**Selecting from tin vacancies by defect formation energy**

To find a crystal among 12 tin vacancies with a defect formation energy of 9.767 eV, within 0.300 eV, the candidates were calculated one by one with SevenNet-0+D3(BJ), using SevenNet. The outward shift of the neighbours of each candidate was already known from earlier calculations and is listed below.

```json
[
  {"candidate": "TiSnS4", "crystal structure": "P-3m1", "defect": "Sn vacancy, cell of 23 atoms", "mean outward shift of neighbours (Å)": -0.26},
  {"candidate": "Si2GeSn3N8", "crystal structure": "C2", "defect": "Sn vacancy (site 2 of 2), cell of 27 atoms", "mean outward shift of neighbours (Å)": -0.07},
  {"candidate": "SnSe2", "crystal structure": "CdI2 type", "defect": "Sn vacancy, cell of 26 atoms", "mean outward shift of neighbours (Å)": -0.18},
  {"candidate": "SnO2", "crystal structure": "Pbca", "defect": "Sn vacancy, cell of 47 atoms", "mean outward shift of neighbours (Å)": 0.01},
  {"candidate": "SiSn7", "crystal structure": "P-43m", "defect": "Sn vacancy (next to 1 Si and 3 Sn), cell of 31 atoms", "mean outward shift of neighbours (Å)": -0.47},
  {"candidate": "TiSnSe4", "crystal structure": "P3m1", "defect": "Sn vacancy, cell of 23 atoms", "mean outward shift of neighbours (Å)": -0.22},
  {"candidate": "SnSiO4", "crystal structure": "P2", "defect": "Sn vacancy (site 1 of 2), cell of 35 atoms", "mean outward shift of neighbours (Å)": -0.36},
  {"candidate": "SiGeSn2O8", "crystal structure": "Cmm2", "defect": "Sn vacancy (site 1 of 2), cell of 23 atoms", "mean outward shift of neighbours (Å)": 0.05},
  {"candidate": "GeSn3O8", "crystal structure": "Cmmm", "defect": "Sn vacancy (site 2 of 2), cell of 23 atoms", "mean outward shift of neighbours (Å)": 0.07},
  {"candidate": "SnSeS", "crystal structure": "P6_3mc", "defect": "Sn vacancy, cell of 23 atoms", "mean outward shift of neighbours (Å)": -0.01},
  {"candidate": "GeSnSe3S", "crystal structure": "P3m1", "defect": "Sn vacancy, cell of 23 atoms", "mean outward shift of neighbours (Å)": -0.03},
  {"candidate": "ZnSnO3", "crystal structure": "R32", "defect": "Sn vacancy, cell of 39 atoms", "mean outward shift of neighbours (Å)": 0.16}
]
```

The choice was guided by earlier results for tin vacancies, in which a larger outward shift of the neighbours mostly went with a higher defect formation energy.

Starting with the Sn vacancy in GeSnSe3S, the defect formation energy was found to be 2.528 eV.

As the result lay below the target, the Sn vacancy in ZnSnO3 was taken next for its larger outward shift of the neighbours of 0.16 Å, and it gave 9.886 eV.

With this result the crystal being looked for had been found, after two runs.